At which share of Si replaced by Ti does the mean nearest-neighbour distance of HfSiC2 (P3m1) come to 1.9890 Å, within 0.0100 Å? This is answered with calculations in UPET, using PET-OMAD-S. The available settings are limited to 0, 33.3, 66.7 and 100 %.

The search starts at 100 %. The result is 2.1576 Å. With the starting setting at the edge of what is available and its result above the target, the search can only proceed in one direction. It moves to 66.7 %, where the calculation returns 2.0774 Å. The last two runs define a straight line. That line meets the target at about 30 %. The next run is at the nearest available setting, 33.3 %, and gives 1.9897 Å. The result falls inside the tolerance. The search is complete.

All runs from this section appear in the table below. They are given in the order in which they were made.

| share replaced (%) | mean nearest-neighbour distance (Å) |
|---|---|
| 100 | 2.1576 |
| 66.7 | 2.0774 |
| 33.3 | 1.9897 |